At what biaxial strain in the (001) plane does the volume per atom of AlGaSbAs (Pmm2) reach 24.532 Å³, within 0.040 Å³? We answer this with LDA calculations in GPAW 26.7.0. The calculations can be done at -2.4, -1.6, -0.8 and 0 %. No other settings are available.

First run: at 0 %, we get 25.089 Å³.

With the value too high, we look to what we know: stretching a crystal usually gives it more volume. This points to -0.8 %, which gives 24.882 Å³.

A straight line through the last two runs reaches the target at about -2.15 %. The nearest available setting is -2.4 %. It gives 24.451 Å³.

The target is somewhere between the runs at -2.4 % and -0.8 %. We pick -1.6 % from that range. The result is 24.669 Å³.

Neither -2.4 % nor -1.6 % gives a result within the tolerance. These two settings sit next to each other, and 24.532 Å³ lies between what they give. So there is no setting left to try. The nearest result comes from -2.4 %: 24.451 Å³. Joining the two results with a straight line gives about -2.10 % for the target.